At which biaxial strain in the (0001) plane does the mean nearest-neighbour distance of GeBi2Te4 (R-3m) equal 3.0321 Å, within 0.0020 Å? LDA calculations in CP2K are used to answer this. Runs are available at -1, 0, +1 and +2 % and at no intermediate or further settings.

Starting at -1 %, the calculated value is 2.9968 Å.

The result so far is too low. Since stretching a crystal usually moves its atoms apart, the next run used 0 %, which gave 3.0081 Å.

A linear estimate from the last two results gives about +2.1 %. The closest setting that can be used is +2 %, and it gives 3.0310 Å.

The result is within the tolerance, which ends the search. In total, three runs were needed.